The question is which biaxial strain in the (100) plane gives HfO2 (Pnma) a mean nearest-neighbour distance of 2.105 Å, allowing a deviation of 0.001 Å. I answer it with VASP, at the r2SCAN level. For this question I am restricted to runs at -2.25, -1.5, -0.75 and 0 %.

A first calculation at 0 % yields 2.128 Å. So far the result is too high. It is known that stretching a crystal usually moves its atoms apart. This points me to −1.5 %, and that run gives 2.113 Å. From the last two runs, a straight line points to about −2.30 %. At −2.25 %, the nearest available setting, the result is 2.105 Å. This meets the target of 2.105 Å within the tolerance, so no further run is needed.